This search goes through 13 crystals of space group P-4m2 to find a maximum atomic spin moment of 3.65 μB, within 0.10 μB. We calculate the maximum atomic spin moment with PBEsol in VASP for one crystal at a time.

We know the mean nearest-neighbour distance of each candidate from earlier calculations, and the table shows these values.

| candidate | mean nearest-neighbour distance (Å) |
|---|---|
| Ca2ScMnBi4 | 3.078 |
| KVCuN2 | 2.133 |
| HfV2GeO8 | 1.904 |
| Mn2Co3Au3 | 2.597 |
| MnFeNi3Cu3 | 2.498 |
| MgFeTe2 | 2.653 |
| CoNi3PdPt3 | 2.555 |
| Mn2NiCuSb2 | 2.543 |
| FeNi3Pd3Pt | 2.556 |
| Mn3AgN | 2.075 |
| Cr3AgN | 2.094 |
| Hf2CoNi3Si4 | 2.360 |
| Gd2MnFeSi2 | 2.542 |

Earlier results for crystals of space group P-4m2 show that those with a larger mean nearest-neighbour distance mostly have a larger maximum atomic spin moment, and this guides the choice of the next candidate.

The first candidate, Cr3AgN, gives 2.25 μB.

Since the value is too low, we choose Hf2CoNi3Si4, with a larger mean nearest-neighbour distance of 2.360 Å. The calculation gives 0.21 μB.

Here the rule of thumb fails: Hf2CoNi3Si4 moves away from the target, which shows that the mean nearest-neighbour distance is only part of the picture. A larger mean nearest-neighbour distance should raise the value, so we try Ca2ScMnBi4 (3.078 Å) and find 3.70 μB.

This value meets the target of 3.65 μB, so the search has found its crystal.